Density of SrO (rock salt) as a function of pressure

Task: find the pressure that brings the density of SrO (rock salt) to 5.669 g/cm³ (tolerance 0.030 g/cm³). Method: PET-OMAD-S, program: UPET. Runs can be carried out at 0, 3, 6, 9 and 12 GPa and at no other setting.

Starting at 0 GPa gives 5.115 g/cm³.

The value so far is too low. Since pressure raises the density, the next run uses 6 GPa. It gives 5.430 g/cm³.

The step was in the right direction but too small. At 12 GPa, further along, the value is 5.688 g/cm³.

This meets the target 5.669 g/cm³ within the tolerance. The search ends, having taken three runs.